### Finding a wanted formation energy among crystals of space group R-3c

The task is to find, among 11 crystals of space group R-3c, a crystal with a formation energy of −1.082 eV/atom, within 0.100 eV/atom. Each candidate is calculated in turn with LDA in CP2K 2026.2. Earlier work has given us the volume per atom for all candidates, shown in the following table.

```
candidate  volume per atom (Å³)
LaAlO3                    10.55
ZrCdS3                    21.44
In2O3                     12.56
LaCuO3                    11.13
YGaO3                     10.68
ZrHgS3                    21.54
Sc2O3                     11.20
V2O3                       9.12
Al2O3                      8.31
Ga2O3                      9.57
Ca3N2                     17.41
```

In earlier results for crystals of space group R-3c, volume per atom and formation energy mostly rise together: a larger volume per atom tends to mean a higher formation energy. First up is ZrCdS3. Its formation energy is −1.188 eV/atom. That is too low, so the next candidate should have a larger volume per atom: ZrHgS3, with 21.54 Å³. It gives −1.050 eV/atom. That matches the target of −1.082 eV/atom, so this is the crystal we were looking for, found after two runs.